Value of the biaxial strain in the (0001) plane for a chosen volume per atom in W2SeS3 (P3m1)

At which biaxial strain in the (0001) plane does the volume per atom of W2SeS3 (P3m1) reach 17.625 Å³, within 0.070 Å³? PBE+D3(BJ) calculations in VASP 6.6.1 answer this. Calculations are available only at the following settings: -2.4, -1.2, 0, +1.2 and +2.4 %.

A first run is made at 0 %. It gives 17.987 Å³. Because stretching a crystal usually gives it more volume and the value so far is too high, −1.2 % is the setting to try next. It gives 17.633 Å³. The result meets the target of 17.625 Å³ within the tolerance, so no further run is needed. The search took two runs.